# What strain along [100] under uniaxial stress gives Ge3SnS4 (Pm) the transverse strain we are after

Our target is a transverse strain of 0.107 % for Ge3SnS4 (Pm), within 0.020 %, and the setting to vary is the strain along [100] under uniaxial stress. Each run is a PBEsol calculation in VASP 6.6.1. Only certain settings are open to the calculations here, namely -1, -0.5, +0.5 and +1 %.

Starting at -1 %, we obtain 0.239 %. At this point the value is too high. It is well established that a crystal that is stretched in one direction usually shrinks across it, so +0.5 % is the sensible next step. It gives -0.118 %. If the last two results are joined by a straight line, the target lies at about -0.45 %. The nearest setting available, -0.5 %, gives 0.121 %. That lies within the tolerance, and no further runs are needed.